At which biaxial strain in the (001) plane does the mean nearest-neighbour distance of Ca6GeSnO2 (P4/mmm) come to 2.565 Å, within 0.002 Å? Calculations with PBEsol in Quantum ESPRESSO 7.5 answer this. The set of permitted settings is -1.2, 0, +1.2 and +2.4 %. Runs outside this set are not possible.

Run 1 at 0 %: 2.554 Å. Value so far: too low. Known behaviour: stretching a crystal usually moves its atoms apart. Next setting: +2.4 %, result 2.573 Å.

From a straight line through the two latest results, the target falls at roughly +1.4 %. The closest available setting is +1.2 %. It yields 2.565 Å. The result meets the target of 2.565 Å within tolerance. The search ends after three runs.